**Finding the pressure that gives C (diamond) a wanted mean nearest-neighbour distance**

We look for the pressure that brings the mean nearest-neighbour distance of C (diamond) to 1.5258 Å, allowing a deviation of 0.0009 Å. The runs are PBEsol calculations carried out in Quantum ESPRESSO 7.5. Here the available settings are 0, 4, 8, 12 and 16 GPa, and results exist for no others.

A first calculation at 4 GPa yields 1.5343 Å. The result up to now is too high. It is known that pressure usually brings the atoms closer together, so the setting should be changed in that sense, and we therefore try 8 GPa, obtaining 1.5300 Å. Drawing a straight line through the last two results, we expect the target near 11.9 GPa. We therefore run at 12 GPa, the closest available setting, and obtain 1.5258 Å. That is close enough to the target, and the search is complete after three runs.